**Determination of the biaxial strain in the (001) plane at which InCuAgIr (Pmmm) attains a specified mean nearest-neighbour distance**

A value of the biaxial strain in the (001) plane is sought for which InCuAgIr (Pmmm) has a mean nearest-neighbour distance of 2.6742 Å, within 0.0030 Å. The mean nearest-neighbour distance is calculated with PET-MAD-S 1.6 using UPET. Calculations are available only at the settings -2.25, -1.5, -0.75 and 0 %.

A first calculation is made at 0 %, with the result 2.7377 Å. So far the value is too high. It is known that stretching a crystal usually moves its atoms apart, and the search is therefore moved to -0.75 %, where 2.7173 Å results. A straight line through the last two runs reaches the target at about -2.33 %. The nearest available setting, -2.25 %, gives 2.6762 Å. The tolerance is met, and no further runs are needed. In all, three runs were made.

The following table lists every run mentioned in the preceding text, in the sequence in which the runs were made.

```json
[
  {"strain (%)": 0, "mean nearest-neighbour distance (Å)": 2.7377},
  {"strain (%)": -0.75, "mean nearest-neighbour distance (Å)": 2.7173},
  {"strain (%)": -2.25, "mean nearest-neighbour distance (Å)": 2.6762}
]
```